# Pressure as a control on the band gap of SiO2 (rutile)

The aim here is to find the pressure at which SiO2 (rutile) attains a band gap of 6.07 eV, to within 0.07 eV. The band gap is computed with PBEsol in the unnamed plane-wave code. Calculations are available only at the following settings: -2, -1, 0, 0.9, 2.1, 4.5, 9, 15 and 30 GPa.

At 0 GPa, the initial run returns 5.35 eV. The value lies below the target. Since one run alone cannot show the direction, we try 0.9 GPa next and obtain 5.40 eV.

A straight line through the last two runs reaches the target at about 12.96 GPa. The nearest available setting is 15 GPa, which gives 6.10 eV. That result is close enough to the target, so no further runs are needed. In total the search took three runs.